The aim is to identify the pressure for which HfSnO4 (I4_1/a) exhibits a lattice parameter c of 10.34 Å within 0.01 Å. The calculations employ PET-OMAD-S as implemented in UPET. In the present work, only the settings 0, 4, 8 and 12 GPa were accessible to calculation.

We begin at 0 GPa, which gives 10.52 Å. The value obtained so far is too high. Since pressure usually shortens the lattice parameters, the next run used 8 GPa, which gave 10.34 Å. The result agrees with the target of 10.34 Å within the tolerance, which concludes the search.